Calculations with r2SCAN in VASP show at which biaxial strain in the (001) plane the strain normal to the plane of Li2W2O7 (P-1) comes to -2.0 %, within 0.2 %. We can compute results at -2, -1, +1 and +2 %, and at no other setting.

First, a run at -1 %. It gives 1.1 %.

The current result is too high. Because a crystal that is stretched in a plane usually gets thinner across it, the search turned to +1 %, which gave -0.8 %.

The last two runs define a straight line. It meets the target near +2.3 %. The nearest setting we can use is +2 %, which gives -2.0 %.

This matches the target within the tolerance, so the search ends after three runs.

The table shows the full set of runs in their original order.

| strain (%) | normal strain (%) |
|---|---|
| -1 | 1.1 |
| 1 | -0.8 |
| 2 | -2.0 |